The task is to find, among 15 crystals that contain tungsten, a crystal whose volume per atom is 16.1 Å³ within 0.2 Å³. Calculations with PET-OMAD-S in UPET treat one candidate after another. Below, the mean atomic mass is listed for each candidate. These values are already known.

```
candidate,mean atomic mass (u)
WSeO6 (P4mm),45
Ti2WMoCN (Imm2),67
TaW2Mo3N6 (P3m1),77
WSiC2 (R3m),59
WMo5 (P2/m),111
HfTiWN3 (P3m1),75
W3O8 (Cmmm),62
TaW2Mo (Cmm2),161
WMo2 (Fmmm),125
Ti4IrW3Si8 (Pm),72
W3Si4Ge2 (C2/m),90
Sr2CuWSe6 (Fm-3m),90
K2TiWO6 (R3m),41
WMoO6 (P2_1),47
AlWCN (P3m1),59
```

Among crystals that contain tungsten, a higher mean atomic mass has mostly gone with a larger volume per atom in earlier results, and the search uses this.

For Ti4IrW3Si8, calculated first, the result is 14.0 Å³.

The last value is too low. A higher mean atomic mass points to W3Si4Ge2, at 90 u, which gives 13.9 Å³.

Against the rule of thumb, W3Si4Ge2 lies further from the target. Other factors than the mean atomic mass play a part, and we go on. Since the value falls short of the target, WMo2 follows, with a higher mean atomic mass of 125 u. It yields 15.5 Å³.

To raise the result, we choose TaW2Mo, whose mean atomic mass of 161 u is higher. The calculation gives 16.0 Å³.

This crystal is therefore the one sought, and the search ends after four runs.